Using VASP 6.6.1 with PBEsol, we searched for the biaxial strain in the (0001) plane that brought the density of Ba2H3NO6 (P-62m) to 4.025 g/cm³, within a tolerance of 0.010 g/cm³. Only the settings 0, +1.2, +2.4 and +3.6 % were available for the calculations.

The starting point was 0 %, with a result of 4.165 g/cm³. The result was too high, so the next setting was taken on the side indicated by the relation that stretching a crystal usually lowers its density. +1.2 % was then calculated, giving 4.098 g/cm³. A linear estimate from the last two runs placed the target near +2.5 %. The run at +2.4 %, the closest available setting, yielded 4.030 g/cm³. This met the target of 4.025 g/cm³ within the tolerance, completing the search after three runs.